MgAg (CsCl type): lattice parameter a against share of Mg replaced by Li

At which share of Mg replaced by Li does the lattice parameter a of MgAg (CsCl type) reach 4.569 Å, to within 0.010 Å? Calculations with PBE in Quantum ESPRESSO 7.5 answer this. Runs are possible only at 0, 33.3, 66.7 and 100 %.

At 33.3 %, the first calculation gives 4.638 Å.

The value is above the target. With only one run the direction is unclear, so 66.7 % is tried next, giving 4.575 Å. That meets the target of 4.569 Å within the tolerance, so no further runs are needed.